## Screening crystals of three elements by formation energy

Which of 14 crystals of three elements reaches a formation energy of -2.45 eV/atom, within 0.10 eV/atom? We answer this with MACE-MPA-0 in MACE, calculating one candidate at a time. From earlier calculations, the mean nearest-neighbour distance of every candidate is known:

```
candidate          mean nearest-neighbour distance (Å)
Fe4CoNi3 (R3m)                                  2.5272
AlCu2Ag (Heusler)                               2.6374
TiSi2O6 (I4/mmm)                                1.9766
CoNi2Pd3 (Amm2)                                 2.5845
Co2NiCu (R3m)                                   2.4708
Y5GaN6 (P-6m2)                                  2.2684
TiGeO4 (P-6m2)                                  1.7589
In5Au2Sb7 (R3m)                                 2.8038
MgZrO3 (R-3)                                    2.0631
CaCO3 (Ama2)                                    1.5083
Y2MnSe4 (spinel)                                2.6711
HfSn3Se8 (I-42m)                                2.6772
MnAg7As4 (P-42m)                                2.5843
MgCu7O8 (Pm)                                    1.9592
```

Among crystals of three elements, a larger mean nearest-neighbour distance mostly goes with a higher formation energy, according to earlier results. The search uses this to pick candidates.

MnAg7As4 comes first and gives a formation energy of 0.11 eV/atom.

The result exceeds the target. We pick TiGeO4, with a smaller mean nearest-neighbour distance of 1.7589 Å, and obtain -2.45 eV/atom.

This is the crystal the search looks for, so the search stops.